**Screening crystals of space group Cm for a specified transverse speed of sound**

Sought: one of 10 crystals of space group Cm with a transverse speed of sound of 2.78 km/s, within 0.08 km/s. Candidates are calculated one at a time with PBEsol in the unnamed code.

The following table gives the known mean atomic mass of each candidate.

```
candidate    mean atomic mass (u)
Sc3Al2InN6                     32
NbVMn2O7                       33
ScInO3                         42
Zn2AlAgSeS3                    55
Ga7AsP6                        53
In4Te5O                       111
ZnCd2HgTe4                    125
GaCdCuS3                       57
LuY2ScO6                       49
CdAg2PbTeS3                    95
```

For crystals of space group Cm, earlier results link a higher mean atomic mass to a lower transverse speed of sound in most cases. The choice follows this rule.

1. Starting with ZnCd2HgTe4 gives a transverse speed of sound of 1.58 km/s.
2. The result lies below the target, so CdAg2PbTeS3 is tried next, as its mean atomic mass is lower (95 u). It gives 1.45 km/s.
3. The rule of thumb fails for CdAg2PbTeS3, whose result lies further from the target. The mean atomic mass is not the only factor. As the result is too low, GaCdCuS3 is taken next, its mean atomic mass of 57 u being lower. The calculation gives 2.42 km/s.
4. Drawing a straight line through the two most recent results points to a mean atomic mass of roughly 43 u. Among the candidates left, ScInO3 lies closest, at 42 u, and its calculation returned 2.79 km/s.

This is within the tolerance, and the search stops at this crystal after four runs.